Using Quantum ESPRESSO and TPSS, we look for the biaxial strain in the (0001) plane at which the calculated minimum direct gap of MoN2 (P-6m2) equals 0.881 eV, allowing a deviation of 0.020 eV. Before these calculations, all structures were relaxed with a different method, r2SCAN. You are limited to the settings 0, +0.75, +1.5 and +2.25 %, and no runs can be made at values in between.

Our first run is at +1.5 %, and it comes out at 0.993 eV. The value lies above the target. Since one run does not show the direction, we try +2.25 % next, which gives 0.875 eV. At +2.25 % the result of 0.875 eV lies within the tolerance, and after two runs the search is complete.